## Band gap of Na2SiO3 (Cmc2_1) as a function of biaxial strain in the (010) plane

The question is: what biaxial strain in the (010) plane brings the band gap of Na2SiO3 (Cmc2_1) to 4.009 eV, to within 0.010 eV? The calculations use PBEsol+D3 in SIESTA. Only the following settings can be used in a run: -2.4, -1.2, 0, +1.2 and +2.4 %.

We start at 0 %. The result is 4.032 eV.

The result is too high, and one point does not give a direction. A second run at +1.2 % gives 3.970 eV. No available setting meets the tolerance. The settings 0 % and +1.2 % are neighbours, and the target of 4.009 eV falls between their results. Of these, 0 % comes closest, with 4.032 eV. Linear interpolation between them places the target at about +0.4 %.